# Setting the Fermi velocity of ZnSiN2 (P-6m2) by means of pressure

The target is a Fermi velocity of 5.49 ×10⁵ m/s for ZnSiN2 (P-6m2), with a tolerance of 0.01 ×10⁵ m/s. The setting varied is the pressure. Each run uses r2SCAN+D3(BJ) in GPAW. Calculations are available only at 0, 3, 6 and 12 GPa.

The first run is at 3 GPa. It gives 5.33 ×10⁵ m/s. This is below the target. A second point is needed to see the trend. At 0 GPa the value is 5.24 ×10⁵ m/s. By a straight line through the last two results, the target lies at about 8.3 GPa. Of the available settings, 6 GPa is nearest. It yields 5.40 ×10⁵ m/s. A straight line through the last two runs reaches the target at about 9.4 GPa. The nearest available setting is 12 GPa. It gives 5.49 ×10⁵ m/s. This value is close enough to the target. The search is complete.

All runs are collected in the following table. They appear in the order in which they were carried out.

| pressure (GPa) | mean Fermi velocity (×10⁵ m/s) |
|---|---|
| 3 | 5.33 |
| 0 | 5.24 |
| 6 | 5.40 |
| 12 | 5.49 |